Aim: find the biaxial strain in the (001) plane at which the density of states near the Fermi level of Li2AlNiO4 (C2/m) reaches 0.224 states/eV per atom, within 0.004 states/eV per atom. Calculations with PBE in SIESTA 5.4.2 answer this. The structures used here come from a relaxation with PBEsol. That step came first. Runs are possible only at -1.5, -0.75, 0, +0.75 and +1.5 %.

At 0 %, the first run gives 0.247 states/eV per atom. The value is too high. One run does not show the direction. A second run at +1.5 % gives 0.204 states/eV per atom. Drawing a straight line through the last two results points to about +0.80 %. The next run is at +0.75 %, the nearest possible. It gives 0.222 states/eV per atom. The result is close enough to the target. No further run is needed.